Target: a lattice parameter b of 5.794 Å for LaNi2Ge2 (Fmmm), within 0.006 Å. Setting varied: share of Ge replaced by Si. Method: PET-OMat-S in UPET. The data set covers 0, 25, 50, 75 and 100 % and no other settings.

The search begins at 0 %, with a result of 5.926 Å. At the end setting of the first run, the value was too high. So the search can only move one way. 25 % comes next, with a result of 5.910 Å. The direction is right, but the step was too small. A run at 50 % gives 5.854 Å.

By a straight line through the last two points, the target lies at about 77 %. Nearest setting: 75 %. Result: 5.841 Å. Still short of the target. We continue in the same direction to 100 %, which gives 5.797 Å. That is within the tolerance. In total the search took five runs.